# Targeting a prescribed volume per atom of Rh (diamond) via the pressure

For Rh (diamond), the pressure required for a volume per atom of 19.20 Å³ within 0.20 Å³ is located by successive PBEsol runs in the unnamed code. Calculations are available only at the following settings: 0, 0.7, 3 and 10 GPa.

Starting at 0 GPa, the calculation returns 20.08 Å³. The result so far is too high. Given that pressure lowers the volume per atom, 0.7 GPa is chosen next and yields 19.95 Å³. From a straight line through the last two runs, the target lies at about 4.74 GPa. The run at 3 GPa, the closest available setting, gives 19.67 Å³. Taking the last two results as linear gives about 6.86 GPa for the target. The nearest available setting is 10 GPa, with 18.92 Å³. No setting meets the tolerance. The target of 19.20 Å³ lies between the results for 3 GPa and 10 GPa, which are neighbouring settings, but neither result is close enough. The closest is 10 GPa, at 18.92 Å³. Linear interpolation between the two places the target at about 7.39 GPa.

The runs, in chronological order, are summarized in the following table.

| pressure (GPa) | volume per atom (Å³) |
|---|---|
| 0 | 20.08 |
| 0.7 | 19.95 |
| 3 | 19.67 |
| 10 | 18.92 |